**Finding a crystal with the wanted elastic constant C13 among crystals of space group P-3m1**

The target was an elastic constant C13 of 30.6 GPa, within 3.0 GPa, and the candidates were 11 crystals of space group P-3m1. I calculated them one at a time with PET-OMAD-S in UPET. The table below lists the volume per atom of each candidate, taken from earlier calculations.

| candidate | volume per atom (Å³) |
|---|---|
| RbAu3Se2 | 27.9 |
| LiCu2AgTe2 | 18.8 |
| SrAl2C2 | 13.9 |
| V2C | 10.6 |
| CaCd2As2 | 23.5 |
| SnPb2SeS2 | 25.9 |
| Y4AlGaN6 | 12.4 |
| SrAl2Si2 | 22.1 |
| Lu2Mg9Sc | 23.3 |
| Al2GaN3 | 8.7 |
| CaBe2As2 | 17.3 |

I relied on a trend seen in earlier results for crystals of space group P-3m1: a larger volume per atom mostly came with a lower elastic constant C13.

The first candidate was CaBe2As2, and its elastic constant C13 came out as 34.7 GPa. Since the value was too high, I went for LiCu2AgTe2, with a larger volume per atom of 18.8 Å³. It came out at 42.8 GPa. The step to LiCu2AgTe2 led away from the target, against expectation, so the volume per atom did not tell the whole story. The search continued. Since the value was too high, I went for SrAl2Si2, with a larger volume per atom of 22.1 Å³. It came out at 32.2 GPa. Since that was close enough to 30.6 GPa, this crystal was the one sought.